**The mean nearest-neighbour distance of crystals of space group Cmmm: a search for a target value**

Calculations with CHGNet 0.3.0 in the chgnet package are used to identify which of 13 crystals of space group Cmmm reaches a mean nearest-neighbour distance of 2.86 Å, within 0.03 Å, by taking the candidates one at a time. The mean atomic mass is already known for every candidate, and the table below lists it.

```
candidate	mean atomic mass (u)
NbFeO4	35.5
NbAlO4	30.6
W3O8	61.8
SiPbN2F2	50.2
HfTi3O8	37.5
TiIrO4	50.7
HfTa3	180.3
TiW	115.9
Y3InN4	54.7
AgW	145.9
Hf3VO8	59.5
BaNi3O4	47.2
HfWO4	71.1
```

Since earlier results for crystals of space group Cmmm show that a higher mean atomic mass mostly goes with a larger mean nearest-neighbour distance, the mean atomic mass of each candidate serves as a guide in choosing which one to try. We start with Hf3VO8, for which the calculation gives 2.17 Å. Because the last value is too low, the next candidate should have a higher mean atomic mass. HfTa3, at 180.3 u, is chosen and yields 2.86 Å. For HfTa3 we obtain 2.86 Å, close enough to 2.86 Å, so the search is complete after two runs.